### On the share of In replaced by Ga required for a chosen density in InSb (zinc blende)

At which share of In replaced by Ga does the density of InSb (zinc blende) come to 5.750 g/cm³, within 0.004 g/cm³? This question is addressed by LDA calculations performed with CP2K. No settings other than 0, 25, 50, 75 and 100 % were included in the calculations.

The first calculation, at 50 %, gives 5.782 g/cm³.

As the result lies above the target and the direction of change is not yet known, a second calculation is carried out at 100 %. It gives 5.727 g/cm³.

The last two runs, joined by a straight line, indicate a setting of about 79 %. The nearest available choice is 75 %, returning 5.750 g/cm³.

As this matches 5.750 g/cm³ within the tolerance, the procedure is complete after three runs.